We look for the pressure at which CaCN2 (R-3m) has a lattice parameter c of 14.7604 Å (to within 0.0050 Å), using r2SCAN in VASP. Runs can be performed at 0, 5, 10 and 20 GPa, but not at any intermediate setting.

At 0 GPa, the first result is 14.8297 Å.

Because pressure usually shortens the lattice parameters, a value that is too high points toward 10 GPa. That run gives 14.7341 Å.

The last two runs suggest, on a straight line, a setting of about 7.2 GPa. We use 5 GPa and get 14.7634 Å.

The result falls within the tolerance, and no further runs are needed.